### Picking a crystal by density of states near the Fermi level among crystals of space group P4/mmm

Using SIESTA 5.4.2 with BLYP, candidates from 15 crystals of space group P4/mmm are calculated one by one until the density of states near the Fermi level matches 1.100 states/eV per atom within 0.030 states/eV per atom. The table below lists the mean nearest-neighbour distance of every candidate, taken from earlier calculations.

\begin{tabular}{lr}
\hline
candidate & mean nearest-neighbour distance (Å) \\
\hline
Sr2NbSnO6 & 2.2291 \\
Ca2TaBiO6 & 2.2479 \\
NbSnPb2O6 & 2.2371 \\
Sr2TiNbO6 & 2.1867 \\
La2ZnRh & 3.2129 \\
HfWO4 & 2.1842 \\
HfIr & 2.8827 \\
La2ZnAu & 3.3125 \\
ZrHfN2 & 2.3137 \\
TaPb2BiO6 & 2.2727 \\
Sr2ZrNbO6 & 2.2357 \\
Sr2HfNbO6 & 2.2349 \\
La2ZnAg & 3.3218 \\
Ca2NbBiO6 & 2.2617 \\
TiAl & 2.8540 \\
\hline
\end{tabular}

Among crystals of space group P4/mmm, earlier results show that a larger mean nearest-neighbour distance mostly goes with a higher density of states near the Fermi level. We use this to choose the next candidate.

We start with Sr2ZrNbO6. Its density of states near the Fermi level comes out as 0.274 states/eV per atom.

With the value below the target, La2ZnAu is chosen for its larger mean nearest-neighbour distance of 3.3125 Å. It yields 0.966 states/eV per atom.

Since the result is too low, we pick a crystal with a larger mean nearest-neighbour distance, namely La2ZnAg (3.3218 Å), and get 1.108 states/eV per atom.

The search among the candidates therefore ends with this crystal, whose result lies within the tolerance.